Target: a maximum gap near the Fermi level of 1.921 eV, within 0.100 eV, among 12 iridium-doped crystals. Candidates are computed one by one using HSE06 in the unnamed plane-wave code.

From earlier calculations, the candidates have the following changes in volume per atom:

```
candidate   crystal structure                      defect  change in volume (%)
HfO2                 P4_2/nmc  Ir-doped, cell of 24 atoms                  1.49
SnO2                 P4_2/mnm  Ir-doped, cell of 24 atoms                 -1.43
ZnTe              zinc blende  Ir-doped, cell of 32 atoms                 -0.23
ZrO2                 P4_2/nmc  Ir-doped, cell of 48 atoms                  0.70
SiO2                   rutile  Ir-doped, cell of 48 atoms                  2.36
Si3N4                  P6_3/m  Ir-doped, cell of 42 atoms                  1.34
Al2O3                    R-3c  Ir-doped, cell of 40 atoms                  1.98
BaNi2As2O8                R-3  Ir-doped, cell of 52 atoms                  0.75
Ta2O5                    C2/c  Ir-doped, cell of 28 atoms                 -0.79
ZnS                  wurtzite  Ir-doped, cell of 36 atoms                  0.25
Al2Ru                    Fddd  Ir-doped, cell of 48 atoms                  0.22
SnS                      Pnma  Ir-doped, cell of 32 atoms                 -0.96
```

For iridium-doped crystals, earlier results mostly pair a larger change in volume per atom with a larger maximum gap near the Fermi level, and this guides the search.

We start with Ir-doped ZrO2, which gives 2.258 eV. Above the target, hence Ir-doped ZnS next, whose change in volume per atom of 0.25 % is smaller. Result: 1.941 eV. The target, 1.921 eV, is met within tolerance, so the search ends with this crystal after two runs.